# Adjusting the biaxial strain in the (001) plane to reach a target mean nearest-neighbour distance in Ta (bcc)

For Ta (bcc), a mean nearest-neighbour distance of 2.8872 Å is wanted, with a tolerance of 0.0007 Å. The biaxial strain in the (001) plane is changed from run to run, and the mean nearest-neighbour distance is calculated each time with CHGNet 0.3.0 in the chgnet package. It should be kept in mind that runs are possible at -2, -1, 0, +1 and +2 % and at no other settings.

At 0 %, the first run gives 2.8786 Å. A value that is too low has been obtained. As stretching a crystal usually moves its atoms apart, the next run is made at +2 %. This run yields 2.8874 Å. This is within the tolerance, so the search is complete. For exactly 2.8872 Å, a setting of about +1.95 % would be needed, if the runs are interpolated.